Density of states near the Fermi level as a criterion for choosing among films that contain yttrium

For 13 films that contain yttrium, the density of states near the Fermi level is not yet known. The crystal that reaches 0.34 states/eV per atom, within 0.02 states/eV per atom, is located by calculating the candidates successively with r2SCAN in the unnamed code.

Listed below is the mean nearest-neighbour distance of each candidate, as found in earlier calculations.

```
candidate         crystal structure                     film  mean nearest-neighbour distance (Å)
YPt2Ge2(110)                 P4/nmm                    4.2 Å                               2.5244
Y2AlRe2Sb(010)                 Amm2                    8.4 Å                               2.6852
YCu2Si2(100)                 I4/mmm                    3.9 Å                               2.4511
YNi(001)                          –  11 Å, Ni at the surface                               2.5963
YTaC2(11-20)                   R-3m                    9.7 Å                               2.1699
YZrN2(11-20)                   R-3m                   13.2 Å                               2.2496
YNbBe2Si2(11-20)              P-3m1                    5.6 Å                               2.4024
Y2Ni2Ge(100)                   Immm                    8.2 Å                               2.5592
YPb3(111)                Cu3Au type                   14.1 Å                               3.2415
YScSb(100)                   P4/nmm                    8.6 Å                               3.0522
Y4HfN5(110)                    I4/m                    5.3 Å                               2.2214
YCu(110)                  CsCl type                    9.7 Å                               2.8239
YNi2B2C(100)                 I4/mmm                    3.5 Å                               1.7964
```

The choice follows a trend seen in earlier results for films that contain yttrium, in which a larger mean nearest-neighbour distance mostly goes with a higher density of states near the Fermi level.

YNbBe2Si2(11-20) is calculated first and gives 0.47 states/eV per atom. Being too high, this result points to a crystal with a smaller mean nearest-neighbour distance. The choice falls on Y4HfN5(110) (2.2214 Å), which yields 0.29 states/eV per atom. A straight line through the preceding two results points to a mean nearest-neighbour distance of about 2.2717 Å. The candidate nearest this value is YZrN2(11-20) (2.2496 Å), for which 0.34 states/eV per atom is obtained. This crystal therefore meets the requirement, and the search ends.